The question: which of 12 crystals that contain hafnium has a transverse speed of sound of 4.89 km/s, within 0.09 km/s? The transverse speed of sound is calculated with PBEsol in Quantum ESPRESSO 7.5, for one candidate at a time. Below is the volume per atom for each candidate. These values come from earlier calculations.

```json
[
  {"candidate": "HfZnCu2", "structure": "Heusler", "volume per atom (Å³)": 14.1},
  {"candidate": "ZrHfGe2O8", "structure": "I-4", "volume per atom (Å³)": 10.3},
  {"candidate": "HfAl3", "structure": "I4/mmm", "volume per atom (Å³)": 16.8},
  {"candidate": "Hf3TiNi4Si4", "structure": "P-43m", "volume per atom (Å³)": 15.3},
  {"candidate": "HfIr2", "structure": "cubic Laves", "volume per atom (Å³)": 16.3},
  {"candidate": "HfSi4GeN8", "structure": "F-43m", "volume per atom (Å³)": 9.4},
  {"candidate": "HfGeO4", "structure": "I4_1md", "volume per atom (Å³)": 11.0},
  {"candidate": "HfAl3", "structure": "Cu3Au type", "volume per atom (Å³)": 16.7},
  {"candidate": "HfPdSi", "structure": "half-Heusler", "volume per atom (Å³)": 18.1},
  {"candidate": "HfTi2CN2", "structure": "I4/mmm", "volume per atom (Å³)": 10.4},
  {"candidate": "HfGeO4", "structure": "P2/c", "volume per atom (Å³)": 12.2},
  {"candidate": "Hf2SiN4", "structure": "spinel", "volume per atom (Å³)": 11.5}
]
```

Earlier results for crystals that contain hafnium show a pattern. Those with a larger volume per atom mostly have a lower transverse speed of sound. This guides our choice. Start with HfPdSi. The calculated transverse speed of sound is 2.59 km/s. The value falls short. We choose HfSi4GeN8 next, since its volume per atom, 9.4 Å³, is smaller. It gives 4.84 km/s. This crystal meets the target of 4.89 km/s. The search is complete.